# Screening crystals of four elements by density

Which of 13 crystals of four elements has a density of 6.711 g/cm³, within 0.200 g/cm³? We calculated the density for one candidate at a time with PET-OMAD-S in UPET 0.3.1. Known values of the mean atomic mass for the candidates are as follows.

```
candidate    structure  mean atomic mass (u)
MgPb4Se2S3          Cm                   111
LaSc2BiO6         P3m1                    53
ScPb2PS6         Fm-3m                    68
Al2InAs2P         P3m1                    58
Al5Ga2InN8          Cm                    31
HgPb2TeS2         P3m1                   134
W2MoSi4Ge2          Cm                    80
Ta2Nb2Si3Ge         Pm                    88
CsPbI2Cl        P4/mmm                   126
Sc2Ga2InN5        C2/m                    41
Ba2VGaO6          Pmm2                    49
LuAlCdC2         P-4m2                    68
Al6As2PN3           Cm                    32
```

The choice is guided by earlier results for crystals of four elements: in these, a higher mean atomic mass usually comes with a higher density.

We began with Ba2VGaO6, which gives 6.499 g/cm³.

The result is below the target, so we moved to LaSc2BiO6, whose mean atomic mass is higher at 53 u. It gives 6.602 g/cm³.

This crystal matches the target of 6.711 g/cm³, and the search stops.